### Screening crystals of space group I4/mmm for a target basal-plane product of resistivity and mean free path

Question: which of 10 crystals of space group I4/mmm has a basal-plane product of resistivity and mean free path of 20.9 ×10⁻¹⁶ Ω m², within 0.4 ×10⁻¹⁶ Ω m²? The basal-plane product of resistivity and mean free path is calculated for one candidate at a time with PBEsol in VASP 6.6.1.

Known volume per atom per candidate, taken from previous calculations:

| candidate | volume per atom (Å³) |
|---|---|
| YCo2Si2 | 14.21 |
| InAg3 | 17.72 |
| ScCo2Si2 | 13.26 |
| Ti3C2N | 9.69 |
| LaCo2B2 | 12.81 |
| Ti2Cu | 14.83 |
| BaIn4 | 29.27 |
| LaCo2Si2 | 15.57 |
| LuFe2B2C | 10.46 |
| BaAl4 | 23.03 |

Among crystals of space group I4/mmm, those with a larger volume per atom have mostly had a larger basal-plane product of resistivity and mean free path in earlier results. The choice follows this trend. Starting with BaIn4, the basal-plane product of resistivity and mean free path comes out as 27.8 ×10⁻¹⁶ Ω m². A smaller volume per atom should lower the result. Candidate InAg3 (17.72 Å³) gives 8.8 ×10⁻¹⁶ Ω m². Linear estimate from the last two results: volume per atom about 25.08 Å³. Closest remaining candidate BaAl4 (23.03 Å³) gives 20.0 ×10⁻¹⁶ Ω m². Search ended without a match after three runs. From the results so far and the search rule, the wanted crystal should have a volume per atom between 23.03 Å³ and 29.27 Å³, but no untried candidate falls in that range. Closest result: BaAl4, at 20.0 ×10⁻¹⁶ Ω m².